The aim is to find, among 11 films with (11-20) faces, one with an electron affinity of 3.78 eV within 0.06 eV. Candidates are calculated one at a time with HSE03 in VASP. Structural relaxation had been carried out earlier with PBEsol, not with the method of these calculations.

For each candidate, previous calculations provide the band gap, as shown below.

| candidate | crystal structure | film | band gap (eV) |
|---|---|---|---|
| LiScS2(11-20) | P-6m2 | 17.4 Å | 2.0 |
| B2PN(11-20) | R3m | 7.2 Å | 0.8 |
| GeSnTeSe(11-20) | R3m | 4.2 Å | 1.1 |
| Ag6TeO6(11-20) | R-3 | 10.3 Å | 1.1 |
| ScN(11-20) | P6_3/mmc | 5.5 Å | 1.7 |
| Al3As2P(11-20) | P3m1 | 4.0 Å | 2.5 |
| Al4InP5(11-20) | R3m | 7.8 Å | 1.9 |
| Zn2TeS(11-20) | P3m1 | 8.1 Å | 2.8 |
| Si2Ge(11-20) | P3m1 | 5.9 Å, H-capped | 2.0 |
| Al2GaP2N(11-20) | P3m1 | 5.5 Å | 1.3 |
| AgHF2(11-20) | R-3m | 3.7 Å | 4.1 |

Previous calculations on films with (11-20) faces show a tendency for the electron affinity to be smaller when the band gap is larger, and this informs the selection.

The first candidate is LiScS2(11-20), whose electron affinity comes out as 3.43 eV. This is too low, so a crystal with a smaller band gap is taken next: ScN(11-20), whose band gap is 1.7 eV. It gives 1.90 eV. Against the rule of thumb, ScN(11-20) lies further from the target. Other factors besides the band gap evidently play a part, and the search goes on. As the value is below the target, GeSnTeSe(11-20) is tried next, having a smaller band gap (1.1 eV). It yields 3.75 eV. This lies within the tolerance of the target, and the crystal is the one looked for. The search ends after three runs.